Which shear strain between [110] and [001] gives the wanted band gap for KNbO3 (P4mm)

The band gap of KNbO3 (P4mm) should come to 2.341 eV, within 0.008 eV. The question is which shear strain between [110] and [001] achieves this. Runs with r2SCAN in VASP are used to find out. Settings are fixed in advance. They are 0, +1.8, +3.6 and +5.4 %, and runs are possible at these only.

A first calculation at 0 % gives 1.980 eV. The first run used the setting at one end of the range. Its value was too low. Only settings on one side remain. The next run uses +1.8 %. It gives 2.345 eV. That is close enough to 2.341 eV. No further runs are needed. Between the runs, interpolation places exactly 2.341 eV at roughly +1.78 %.